Which strain along [100] under uniaxial stress gives Ti3Nb2N5 (I4/mmm) a volume per atom of 10.310 Å³, to a tolerance of 0.007 Å³? Runs with PET-OMat-S in UPET settle the question. Runs can be performed only at 0, +1, +2 and +3 %.

The first calculation, at 0 %, yields 10.255 Å³. The last value was too low, and stretching a crystal usually gives it more volume. Accordingly, +2 % is tried next and yields 10.330 Å³. A straight line through the last two runs reaches the target at about +1.5 %. The nearest available setting, +1 %, gives 10.294 Å³. The search ends without a setting within the tolerance. Neighbouring settings +1 % and +2 % give results on either side of 10.310 Å³. Of these, +1 % is closer, with 10.294 Å³. Interpolating linearly places the target at about +1.4 %.